A target effective electron mass among crystals of space group Pm that contain sulfur

We look among 10 crystals of space group Pm that contain sulfur for one whose effective electron mass is 0.25 mₑ, to within 0.01 mₑ. Each candidate is calculated separately with PBE in GPAW. All structures were first relaxed with PBEsol. The calculations here then started from them.

Here is the band gap of each candidate, known from earlier calculations:

```
candidate     band gap (eV)
Ga4SeS3               1.742
Ga2In2SeS3            1.156
Cd2SeS                0.810
ZnCdHg2S4             0.449
Cd4TeSeS2             0.325
MgZn2CdS4             2.048
ZnBe3SO3              1.518
MgMnCd2S4             0.975
AlGaIn2SeS3           1.220
Zn6Cd2TeSeS6          0.658
```

In earlier results for crystals of space group Pm that contain sulfur, band gap and effective electron mass mostly rise together: a larger band gap, a larger effective electron mass. That tells us where to look.

The first crystal calculated is Zn6Cd2TeSeS6. Result: 0.14 mₑ. The result is below the target, so we move to a larger band gap. Ga2In2SeS3 has 1.156 eV and gives 0.25 mₑ. So this is the crystal we were looking for.